The question was which of 9 crystals of two elements had a Drude plasma energy of 7.663 eV, within 0.200 eV. The Drude plasma energy was calculated with WC in FLEUR, one candidate at a time. The atomic positions and cells had been relaxed with PBEsol before the present calculations were made.

Values of the Fermi velocity, known for each candidate from earlier work, are given in the table below.

| candidate | structure | mean Fermi velocity (×10⁵ m/s) |
|---|---|---|
| TaC | rock salt | 9.573 |
| ZnAu | CsCl type | 15.239 |
| ZrH2 | I4/mmm | 4.545 |
| VH2 | fluorite | 3.534 |
| YS | rock salt | 8.933 |
| MgAg | CsCl type | 12.861 |
| CdAg | CsCl type | 14.614 |
| YSe | rock salt | 8.491 |
| MoC | WC type | 5.769 |

Earlier results for crystals of two elements had shown that those with a higher Fermi velocity mostly had a higher Drude plasma energy, and this guided the choice. The first candidate was MgAg, whose Drude plasma energy came out at 8.504 eV. This was too high, so a crystal with a lower Fermi velocity was taken next: TaC, whose Fermi velocity was 9.573 ×10⁵ m/s. It gave 8.277 eV. Too high a value led to YS, whose Fermi velocity of 8.933 ×10⁵ m/s was lower. The calculation gave 6.969 eV. The search concluded after three runs without identifying the crystal. The interval from 8.933 ×10⁵ m/s to 9.573 ×10⁵ m/s was where its Fermi velocity should have fallen, as judged from the results and the rule that had directed the search. None of the untried candidates had a value in that range. The closest value recorded was 8.277 eV, belonging to TaC.